## MnFeNiPt (Pmmm): biaxial strain in the (001) plane required for a given maximum atomic spin moment

The biaxial strain in the (001) plane at which the maximum atomic spin moment of MnFeNiPt (Pmmm) equals 3.153 μB, to within 0.004 μB, is found by calculations in VASP with PBEsol. The calculations are restricted to the settings -0.75, 0, +0.75 and +1.5 %.

The first run, at 0 %, gives 3.096 μB.
Too low. To find the direction, a second run follows at −0.75 %, with the result 3.066 μB.
A straight line through the last two runs reaches the target at about +1.42 %. The nearest available setting is +1.5 %, which gives 3.155 μB.
This meets the target 3.153 μB within the tolerance. The search ends, having taken three runs.